The objective is a minimum direct gap of 2.26 eV for Ba2ZrTiO6 (P4/mmm), to within 0.01 eV, by adjusting the strain along [001] under uniaxial stress. Each run is a PBEsol calculation in VASP. Only the following settings can be evaluated: -2, -1, 0, +1 and +2 %.

The search begins at 0 %, which gives 2.35 eV. With the value too high and only one run available, the correct direction is unknown. A run at −2 % gives 2.39 eV. As the last step went the wrong way, the next setting, +2 %, is chosen on the other side. It gives 2.26 eV. The result agrees with the target of 2.26 eV within the tolerance, so no further runs are needed.